This search looks among 15 crystals of three elements for a band gap of 4.48 eV within 0.20 eV. Candidates are taken one by one, and each is calculated with SCAN in VASP 6.6.1. All calculations start from structures previously relaxed with PBEsol. For all candidates, the mean atomic mass is known in advance:

```
candidate                   mean atomic mass (u)
Sc3In2N5 (R-3m)                             43.5
K4BeP2 (R-3m)                               32.5
CsPbBr3 (cubic perovskite)                 116.0
In3AsN2 (Imm2)                              74.6
Ni2Ir4Ge3 (Amm2)                           122.7
Si5GeN8 (Pm)                                23.2
NbNiSi2 (Pmm2)                              51.9
YAlO3 (R-3c)                                32.8
Li8ZrO6 (R-3)                               16.2
Pt6WMo2 (C2/m)                             171.8
In3As2N (P3m1)                              84.7
Hf4TaC5 (R-3m)                              95.5
Mg4Zn3O7 (R-3m)                             29.0
IrSbTe (Pca2_1)                            147.2
NaAg4Sb2 (R-3m)                             99.7
```

We can use a trend from earlier results for crystals of three elements: those with a higher mean atomic mass mostly show a smaller band gap.

1. Starting with NaAg4Sb2, we obtain 0.00 eV.
2. This is too low, so we move to a crystal with a lower mean atomic mass: Si5GeN8, with 23.2 u. It gives 4.62 eV.

With this result inside the tolerance, the search stops here, after two runs.